Calculations with LDA in CP2K are carried out at several settings of biaxial strain in the (0001) plane in order to determine where the band gap of Al2GaInO6 (R3) reaches 2.60 eV, within 0.03 eV. Prior to these calculations, all structures were relaxed with PBE. Calculations are available only at the following settings: -1, 0, +1 and +2 %.

At +2 %, the starting point, the calculation returns 2.43 eV.

With the first run placed at the limit of the range and its value below the target, the choice of direction is fixed. The workflow proceeds to +1 %, for which the result is 2.61 eV.

This result is within the tolerance, and the search ends after two runs.

Interpolation between the calculated points places the exact value of 2.60 eV at approximately +1.06 %.